### Screening films with (11-20) faces that contain germanium for a given electron affinity

To find which of 10 films with (11-20) faces that contain germanium has an electron affinity of 3.47 eV within 0.03 eV, I calculated the candidates one by one with PBE in VASP.

The table below gives the band gap of every candidate, taken from earlier calculations.

```
candidate	crystal structure	film	band gap (eV)
AuGe2SbTe5(11-20)	P3m1	4.2 Å	0.30
SiGe(11-20)	P-3m1	9.9 Å, H-capped	1.12
GeSn4Te4Se(11-20)	R3m	4.4 Å	0.80
Ge3C(11-20)	–	7 Å, Ge at the surface	0.20
GeSn(11-20)	R-3m	6.6 Å, H-capped	0.74
CsGeBr3(11-20)	R3m	4.0 Å	2.94
GePb3C2(11-20)	P3m1	4.0 Å	0.50
Si3Ge(11-20)	R3m	7.8 Å, H-capped	1.22
Zn3GeO4(11-20)	R3m	8.5 Å	0.98
ZnGeSeC(11-20)	R3m	7.1 Å	0.65
```

For films with (11-20) faces that contain germanium, earlier calculations show that the electron affinity mostly falls as the band gap rises: a larger band gap usually comes with a smaller electron affinity. This guided my choice.

1. The first candidate is ZnGeSeC(11-20), whose electron affinity comes out as 4.27 eV.
2. To bring the result down, I turned to Si3Ge(11-20), which has a larger band gap of 1.22 eV. Its result is 3.49 eV.

That is within the tolerance of the target, and I stopped the search at this crystal.